This section describes a search for the pressure at which the calculated mean nearest-neighbour distance of CsInCl4 (P4_2/nmc) equals 2.4637 Å within 0.0060 Å. All runs used SevenNet-l3i5+D3(BJ) as implemented in SevenNet. Runs are available at 0, 2, 4 and 8 GPa and at no other settings.

A calculation at 4 GPa gives a value of 2.5007 Å. The value obtained so far is too high. Since pressure usually brings the atoms closer together, the next run was made at 8 GPa, which gives 2.4607 Å. With the target of 2.4637 Å now matched within the tolerance, the search ends after two runs.